### Finding the biaxial strain in the (001) plane that gives PtSn4 (Ccce) the wanted density

The aim was to find the biaxial strain in the (001) plane at which PtSn4 (Ccce) has a density of 9.611 g/cm³, to within 0.020 g/cm³, using PBEsol calculations in VASP. Calculations are available only at -2, -1, 0, +1 and +2 %, so the answer is limited to these settings.

The first run, at 0 %, gives 9.492 g/cm³. It is known that stretching a crystal usually lowers its density. As the value so far is too low, the search turned to -1 %, where the result was 9.618 g/cm³. The result falls within the tolerance, so no further runs are needed. In total the search took two runs.